The question is which of 13 crystals that contain zinc has a volume per atom within 0.50 Å³ of 25.87 Å³. Calculations with PBE in the unnamed code are made for one candidate after another.

Each candidate's mean atomic mass is already available. The values are given below.

<table>
<tr><th>candidate</th><th>mean atomic mass (u)</th></tr>
<tr><td>ZnSnN2 (P3m1)</td><td>53</td></tr>
<tr><td>ZnSiO3 (Ibam)</td><td>28</td></tr>
<tr><td>ZnPtSn8 (C222)</td><td>121</td></tr>
<tr><td>Zn6Ni5Au (Pmmm)</td><td>74</td></tr>
<tr><td>MgZnSe2 (R3m)</td><td>62</td></tr>
<tr><td>TiZn2AuPd4 (R-3m)</td><td>100</td></tr>
<tr><td>ZrZn2AuPd4 (R-3m)</td><td>106</td></tr>
<tr><td>Zn4Cd2Te2SeS3 (Cm)</td><td>76</td></tr>
<tr><td>Zn3Al5Au4 (P-42m)</td><td>93</td></tr>
<tr><td>ZnCoNiO4 (Imma)</td><td>35</td></tr>
<tr><td>ZnPbTeSe (R3m)</td><td>120</td></tr>
<tr><td>ZnCd3O4 (Pm-3m)</td><td>58</td></tr>
<tr><td>BaCaZnN2 (Cmcm)</td><td>54</td></tr>
</table>

Earlier results for crystals that contain zinc point to a relation between mean atomic mass and volume per atom. A higher mean atomic mass mostly comes with a larger volume per atom. The search is guided by this relation. The first candidate, BaCaZnN2, gives 19.83 Å³. Being below the target, this calls for a candidate with a higher mean atomic mass. Zn4Cd2Te2SeS3, at 76 u, gives 25.62 Å³. With this result, the target of 25.87 Å³ is met within the tolerance. The crystal sought has thus been found.